# Crystals of space group R3m: screening by minimum direct gap

This entry searches 12 crystals of space group R3m for a minimum direct gap of 1.16 eV within 0.07 eV. Each candidate is calculated in turn with HSE06@PBE in GPAW. Before these calculations, all structures had been relaxed with r2SCAN+D3(BJ). The mean atomic mass is already known for each candidate:

\begin{tabular}{lr}
\hline
candidate & mean atomic mass (u) \\
\hline
HgPbS2 & 117.98 \\
WS2 & 82.65 \\
GaInS2 & 62.17 \\
Bi2Sb2Te5Se & 137.85 \\
MoSe2 & 84.63 \\
Mo4Se7S & 80.72 \\
AgBiPCl & 95.82 \\
Ga2SeS & 62.62 \\
HgSnSe2 & 119.31 \\
CdPbTe2 & 143.70 \\
InS & 73.44 \\
MgZnBrN & 45.90 \\
\hline
\end{tabular}

The candidates are crystals of space group R3m. Earlier results for crystals of space group R3m indicate that a higher mean atomic mass mostly comes with a smaller minimum direct gap, and this guides which candidate is tried. First candidate: Bi2Sb2Te5Se, giving 0.59 eV. The next candidate, HgPbS2, has a lower mean atomic mass of 117.98 u and gives 1.79 eV. The last two results, joined by a straight line, point to a mean atomic mass of about 128.41 u. Of the remaining crystals, HgSnSe2 (119.31 u) is nearest, with 0.65 eV. No untried candidate has a mean atomic mass between 117.98 u and 119.31 u, the interval indicated by the search rule and the results obtained. The search stopped after three runs. Closest value: 0.65 eV, for HgSnSe2.